I was looking for one among 8 crystals with the rock-salt structure that contain oxygen with a band gap of 8.4 eV, to within 0.2 eV. Each candidate was calculated in turn in FLEUR using PBE. All structures had been relaxed with PBEsol first, and the calculations here were done on those. Each candidate's mean atomic mass was known in advance and is given here.

```
candidate  mean atomic mass (u)
CaO                       28.04
BeO                       12.51
MgO                       20.15
CeO                       78.06
SrO                       51.81
CdO                       64.20
NiO                       37.35
HgO                      108.29
```

I relied on a trend seen in earlier results for crystals with the rock-salt structure that contain oxygen: a higher mean atomic mass mostly came with a smaller band gap.

First I calculated CdO. Its band gap was 0.0 eV.

The result was below the target, so the next candidate needed a lower mean atomic mass. I chose BeO (12.51 u), which gave 8.4 eV.

The result was within the tolerance, so the search among the crystals ended here after two runs.